Target for Si11Ge3C2 (Cm): lattice parameter b of 3.621 Å, tolerance 0.002 Å. The setting varied is share of Ge replaced by Sn. Calculations use MACE-MPA-0 in MACE. Only 0, 33.3, 66.7 and 100 % are open for calculation.

The first calculation, at 33.3 %, returns 3.600 Å.

The value falls short of the target. A probe at 0 % returns 3.587 Å.

Straight-line estimate: 87 %. Next run at 100 %, the nearest available, returns 3.621 Å.

That meets the target of 3.621 Å within tolerance. Search closed after three runs.